**Locating a target band gap for Mg2ZnCdS4 (P3m1) by scanning the thickness of a film with (11-20) faces**

Using SIESTA 5.4.2 at the RPBE level, we search for the thickness of a film with (11-20) faces that brings the band gap of Mg2ZnCdS4 (P3m1) to 2.90 eV within 0.01 eV. Crystal structures were relaxed beforehand with PBE. The accessible settings are limited to 4, 6, 8.1 and 10.1 Å.

Starting from 8.1 Å, the result is 2.88 eV.

Below target after one run, the search continues at 4 Å, with a result of 3.37 eV.

The results at 4 Å and 8.1 Å bracket the target. At 6 Å, between them, the value is 2.90 eV.

This value is within the tolerance, and the search stops here after three runs.